I wanted to find which of 12 crystals of four elements has an effective electron mass of 0.33 mₑ, within 0.01 mₑ, calculating the effective electron mass for one candidate at a time with rSCAN in GPAW. All structures used here had first been relaxed with PBEsol.

Earlier calculations provide the band gap for all candidates. I list them here.

```
candidate   structure  band gap (eV)
ScHf2TaO8         I-4            4.2
AlGa2Sb2P       I-4m2            0.8
YAl4GaN6           Cm            3.3
Sr2GaSbO6       Fm-3m            1.8
AlBSbAs           R3m            0.9
MgZnCd2Te4       Pmm2            1.7
Ca2HfSnO6      P4/mmm            3.7
AlGaIn2P4       P-42m            1.6
Al2GaP2N        I-4m2            0.8
Al3InB2P6          Cm            0.6
Al4GaInN6          Cm            2.9
NaLiSi4N6          Cm            5.2
```

Among crystals of four elements, earlier results indicate that a larger band gap usually comes with a larger effective electron mass. This tells me which candidate to try. I started with YAl4GaN6 and obtained 0.29 mₑ. To bring the value up, I picked Ca2HfSnO6, with a larger band gap (3.7 eV), and got 0.34 mₑ. This is the crystal the search was meant to find, and no further candidates need checking.